From a set of 10 crystals of three elements, a crystal with a maximum zone-centre phonon frequency without LO shift of 314 cm⁻¹, within 20 cm⁻¹, is to be found. For this, PBE calculations in Quantum ESPRESSO are carried out on one candidate after another.

Earlier calculations provide the volume per atom for every candidate. These values are given in the following table.

| candidate | structure | volume per atom (Å³) |
|---|---|---|
| Rb2TiCl6 | Fm-3m | 29.96 |
| YInN2 | P4/mmm | 14.01 |
| CoAgO2 | R-3m | 10.97 |
| LuTaO4 | P-4m2 | 11.18 |
| Al3InN4 | P3m1 | 11.91 |
| Ti3AlC | Pm-3m | 14.60 |
| ZnCdTe2 | P-4m2 | 32.78 |
| TiInF4 | P-43m | 23.55 |
| Pb3SeS2 | I4/mmm | 28.06 |
| MgSiN2 | R-3m | 8.61 |

Among crystals of three elements, earlier results indicate that a larger volume per atom mostly goes with a lower maximum zone-centre phonon frequency without LO shift. The search uses this as a guide. The search starts with Al3InN4, for which the calculation gives 794 cm⁻¹. As the value is too high, a candidate with a larger volume per atom is selected, namely Rb2TiCl6, with 29.96 Å³. Its result is 317 cm⁻¹. With this result inside the tolerance, the search identifies this crystal as the one sought.